# Searching among crystals of three elements for a given density

We are given 15 crystals of three elements and wish to find one whose density lies within 0.2 g/cm³ of 4.6 g/cm³. The density is computed for a single candidate at a time, with PBEsol in VASP 6.6.1.

The mean atomic mass of each candidate is already known and is given in the table below.

| candidate | mean atomic mass (u) |
|---|---|
| GeSb2Te4 (P1) | 118.08 |
| La2Ni2I (P-6m2) | 104.42 |
| Sr2PbSe3 (P-3m1) | 103.23 |
| SrPtAs (P6_3/mmc) | 119.21 |
| ScGa7N8 (Cm) | 40.32 |
| SrSnP (P4/nmm) | 79.10 |
| SrAg4Sb2 (R-3m) | 108.95 |
| ScAl3N4 (P-1) | 22.74 |
| PtTeSe3 (cubic perovskite) | 111.92 |
| CaAgI3 (cubic perovskite) | 105.73 |
| CaSiH6 (Fm-3m) | 9.28 |
| Ga2SbP3 (Cmmm) | 59.02 |
| GaAlN2 (Cm) | 31.18 |
| ZnGeAs2 (I-42d) | 71.96 |
| BaTeH6 (Fm-3m) | 33.87 |

We are guided by earlier results for crystals of three elements: within this group, a higher mean atomic mass mostly goes with a higher density.

For the first candidate, ScGa7N8, we obtain a density of 5.7 g/cm³.

Since the value is too high, we choose ScAl3N4, with a lower mean atomic mass of 22.74 u, and obtain 3.6 g/cm³.

From a linear estimate, a mean atomic mass of about 31.11 u should hit the target. Of the remaining crystals, GaAlN2 is closest at 31.18 u, and its result is 4.7 g/cm³.

This is the crystal we were looking for, so the search ends here.